### Determination of the share of Al replaced by Ga that yields a target lattice parameter c in LuAlO3 (R32)

For LuAlO3 (R32), the share of Al replaced by Ga is sought at which the lattice parameter c comes to 14.08 Å, with a tolerance of 0.02 Å. The runs are MACE-MPA-0 calculations performed in MACE. Only the settings 0, 25, 50, 75 and 100 % are accessible to the calculations.

The initial run is made at 50 % and yields 14.19 Å. This is too high, and a single run does not show in which direction to move. A second run is therefore made at 25 %, giving 14.09 Å. The target, 14.08 Å, is thus reached within the tolerance after two runs.